We have 12 crystals that contain niobium and want one with a volume per atom of 13.60 Å³, allowing 0.30 Å³. Calculations with PET-OMAD-S in UPET are made for one candidate at a time.

The table below lists the mean atomic mass of each candidate, which is already known.

```
candidate   structure  mean atomic mass (u)
ZrNb2N3         P-62m                  53.2
NbSi             Cmcm                  60.5
Ta3NbC4         Pm-3m                  85.5
NbNiRuSi2       I-4m2                  61.8
NbW6             C2/m                 170.8
HfNbV2N4        P-6m2                  53.7
Li3NbO4         I-43m                  22.2
NbO2             Pbca                  41.6
NbAl2Si5C4       P3m1                  27.9
Sr2NbAlO6      P4/mmm                  39.1
TaNbW2As8          Cm                 103.4
TaNbRh6        P4/mmm                 111.4
```

Among crystals that contain niobium, a higher mean atomic mass has mostly gone together with a larger volume per atom in earlier results, and this guides our choice. The first candidate is TaNbRh6, and its volume per atom comes out as 14.20 Å³. The value lies above the target. Moving to a lower mean atomic mass, we calculate TaNbW2As8, whose mean atomic mass is 103.4 u, and get 17.23 Å³. The value for TaNbW2As8 lies further from the target, which the rule of thumb did not predict. So the mean atomic mass is not all that matters, and we go on. Since we are above the target, we choose a crystal with a lower mean atomic mass. NbO2, at 41.6 u, gives 11.55 Å³. A straight line through the last two results puts the target at a mean atomic mass of about 63.9 u. Among the crystals left, NbNiRuSi2 comes nearest, with 61.8 u, and it gives 13.65 Å³. This crystal meets the requirement, which completes the search.